Worked exercise: using optB88-vdW in CP2K 2026.2, determine the number of layers for which the minimum direct gap of CdI2 (P3m1) equals 2.80 eV to within 0.01 eV. It should be borne in mind that the computations are limited to 1, 2, 3 and 4 layers.

Starting at 2 layers, the result is 2.66 eV. Too low so far. To learn which way the value moves, we add a run at 3 layers, which yields 2.63 eV. This was a step in the wrong direction. A run at 1 layer, on the other side, returns 2.80 eV. The value is now close enough to 2.80 eV, and no further runs are needed.